We search 10 films with (11-20) faces for a crystal with a surface energy of 0.38 J/m², accepting deviations up to 0.06 J/m². Each candidate is calculated separately with PBEsol in VASP.

Values of the mean nearest-neighbour distance from earlier calculations are available for all candidates and are listed below.

| candidate | crystal structure | film | mean nearest-neighbour distance (Å) |
|---|---|---|---|
| CoPtSi4(11-20) | R-3m | 5.8 Å | 2.29 |
| AlNi(11-20) | R-3m | 6.8 Å | 2.43 |
| ZnCdSe2(11-20) | P3m1 | 8.3 Å | 2.45 |
| MgPbSeS(11-20) | P-6m2 | 7.9 Å | 2.64 |
| CrMoCN(11-20) | P3m1 | 5.6 Å | 1.93 |
| PtTe(11-20) | R-3m | 7.9 Å | 2.59 |
| ScCuS2(11-20) | P3m1 | 3.7 Å | 2.27 |
| MgTe(11-20) | wurtzite | 16.0 Å | 2.76 |
| Fe2Ni2AsP(11-20) | R-3m | 7.4 Å | 2.22 |
| ZrAs(11-20) | P6_3/mmc | 5.7 Å | 2.59 |

Since earlier results for films with (11-20) faces show a lower surface energy mostly accompanying a larger mean nearest-neighbour distance, this relation serves as a guide in the search.

1. As the first candidate we take CoPtSi4(11-20). Its surface energy comes out at 1.62 J/m².
2. To bring the value down toward the target, a crystal with a larger mean nearest-neighbour distance is chosen next: PtTe(11-20), at 2.59 Å, which gives 0.96 J/m².
3. This is too high, so the next candidate should have a larger mean nearest-neighbour distance. We choose MgTe(11-20), whose mean nearest-neighbour distance is 2.76 Å, and obtain 0.34 J/m².

That agrees with the target of 0.38 J/m² closely enough, so this is the crystal in question, and the search stops.